## Tuning the lattice parameter a of MgCl2 (R-3m) by pressure

We ask at which pressure the lattice parameter a of MgCl2 (R-3m) reaches 3.59 Å, within 0.01 Å. BLYP+D3(BJ) calculations in SIESTA 5.4.2 answer this. Calculations are available only at 0, 1, 2 and 4 GPa.

At 0 GPa, the result is 3.64 Å. So far the value is too high. The next setting is 1 GPa, chosen because pressure usually shortens the lattice parameters. It gives 3.61 Å. A straight line through the last two points meets the target near 1.7 GPa. We take 2 GPa, the nearest setting, which gives 3.59 Å. This is within the tolerance of the target, so the search stops.